**Tuning the minimum direct gap of YTaO4 (P2/c) by biaxial strain in the (010) plane**

I searched for the biaxial strain in the (010) plane that gave YTaO4 (P2/c) a minimum direct gap of 6.247 eV within 0.005 eV, calculating each setting with HSE06@PBE in GPAW. I used structures that had been relaxed beforehand with PBE. Only the settings -1, 0, +1 and +2 % were available for runs, so I could not check anything in between.

The starting point was −1 %, and the run there gave 6.359 eV. The result from the first run, made at an end setting, was too high. Because no setting existed past that end, the search could only continue in one direction, and 0 % gave 6.333 eV.

Right direction, not far enough. The next run, further along at +1 %, gave 6.296 eV. From a linear estimate based on the last two runs, the target lay at about +2.3 %. I used +2 %, the nearest setting available, and got 6.250 eV. With that run inside the tolerance, the search was complete after four runs.